Question: at which biaxial strain in the (001) plane does the density of FeS2 (Pnnm) reach 4.942 g/cm³, within 0.010 g/cm³? Calculations with PBE in CP2K are used to answer it. Runs are possible only at the following settings: -2, -1, 0, +1 and +2 %.

Starting point: 0 %, with a result of 4.874 g/cm³. -2 % is chosen next because the value so far is too low and stretching a crystal usually lowers its density. It gives 5.025 g/cm³.

A straight line through the two latest results gives about -0.9 %. The nearest setting that can be used is -1 %. It gives 4.949 g/cm³. The value is within the tolerance. The search ends.

The following table records each run in the sequence in which it was performed.

| strain (%) | density (g/cm³) |
|---|---|
| 0 | 4.874 |
| -2 | 5.025 |
| -1 | 4.949 |